This section searches 17 crystals that contain silver for an effective electron mass of 0.39 mₑ within 0.03 mₑ. Each candidate is calculated in turn with r2SCAN in VASP. Earlier calculations give the band gap of each candidate, as the following table lists.

| candidate | band gap (eV) |
|---|---|
| SrAg2O2 (I4_1/amd) | 1.784 |
| Ag2HgSiTe2SeO (Cm) | 0.600 |
| K2AgBiCl6 (Fm-3m) | 2.129 |
| Ca2InAgSe4 (I-42m) | 1.690 |
| AgInTe2 (I-42d) | 0.531 |
| Cs2YAgI6 (P4/mmm) | 0.441 |
| Ag4BrCl3 (P-43m) | 1.565 |
| Cs2K3AgTeO2 (P-4m2) | 1.451 |
| Ag4Br3Cl (P-43m) | 1.512 |
| Cd2Ag4GeSnS8 (Pm) | 0.885 |
| Mn2GaAgSe4 (I-42m) | 0.859 |
| NaAgGeS3 (P2_1) | 1.863 |
| NaAgO (I4/mmm) | 1.575 |
| ScAg3Cl4F2 (I4/mmm) | 3.030 |
| SrAg2Te2 (P-3m1) | 1.365 |
| YAgS2 (P3m1) | 2.504 |
| MgAg2GeSe4 (I-4) | 0.969 |

Among crystals that contain silver, a larger band gap mostly goes with a larger effective electron mass, according to earlier results. The search uses this to pick the next candidate.

1. The first candidate is Cd2Ag4GeSnS8, and its effective electron mass comes out as 0.15 mₑ.
2. We continue with Ag4Br3Cl, whose band gap is larger at 1.512 eV, because the last result is too low. This yields 0.26 mₑ.
3. The last two results, joined by a straight line, point to a band gap of about 2.253 eV. Among the candidates left, K2AgBiCl6 with 2.129 eV is nearest, and its result is 0.38 mₑ.

This crystal meets the target of 0.39 mₑ, and the search stops.